Setting the pressure to reach a target maximum atomic spin moment in Mn2CoNiSb2 (R3m)

At which pressure does the maximum atomic spin moment of Mn2CoNiSb2 (R3m) come to 3.27 μB, within 0.01 μB? We answered this with PBEsol calculations in VASP. Only 0, 3, 6 and 12 GPa are available as settings for the runs.

We started at 0 GPa. This gives 3.39 μB. The first run, at one end of the range of settings, gave a value above the target. All remaining settings lay on one side of it. We therefore ran 6 GPa next, which gave 3.33 μB.

A straight line through the last two runs reaches the target at about 12.0 GPa. The nearest available setting is 12 GPa, which gives 3.27 μB. This meets the target within the tolerance. The search required three runs.